# Selecting from crystals that contain tantalum by minimum direct gap

This section looks for a crystal among 15 crystals that contain tantalum whose minimum direct gap is 6.1 eV, within 0.2 eV. Candidates are calculated one after another with HSE06@PBE in GPAW 26.7.0. For the crystal structures, a prior relaxation with r2SCAN was used. Already available for all candidates is the mean atomic mass, given in this table.

| candidate | structure | mean atomic mass (u) |
|---|---|---|
| TaTl3O4 | I-43m | 107.3 |
| TaAlO4 | I4_1md | 45.3 |
| K2TaNbO6 | C2 | 44.8 |
| TaAgN2 | R-3m | 79.2 |
| TaTl3S4 | I-43m | 115.3 |
| BaTaNO2 | P4/mmm | 72.9 |
| LuTaO4 | C2/c | 70.0 |
| Na3TaS4 | I-43m | 47.3 |
| TaNbO5 | P1 | 50.6 |
| Li2TaNbO6 | R3 | 38.4 |
| Ta2O5 | I4/mmm | 63.1 |
| Rb2TaNbO6 | Fm-3m | 54.1 |
| Lu3Y3Ta2O14 | C2 | 62.6 |
| TaTlS3 | Pnma | 96.3 |
| KTaO3 | Fd-3m | 53.6 |

The choice of candidates follows a pattern seen in earlier results for crystals that contain tantalum: a higher mean atomic mass mostly comes with a smaller minimum direct gap.

The first candidate is Na3TaS4, and its minimum direct gap comes out as 3.3 eV. That is too low, so a crystal with a lower mean atomic mass comes next: K2TaNbO6, with 44.8 u. It gives 5.9 eV. That makes it the crystal sought, and the search stops after two runs.